For CuRh (WC type), which biaxial strain in the (0001) plane gives a strain normal to the plane of -1.29 %, within 0.20 %? Each run is a CHGNet 0.3.0 calculation in the chgnet package. Runs can be made only at -2, -1, +1 and +2 %. Settings in between cannot be run.

First run: +2 %, giving -2.22 %. Because a crystal that is stretched in a plane usually gets thinner across it and the current value is too low, the next setting to try is -1 %. This yields 1.10 %. By a linear estimate the target lies near +1.2 %. The nearest setting available is +1 %. Result: -1.16 %. That meets the tolerance, and the search stops after three runs.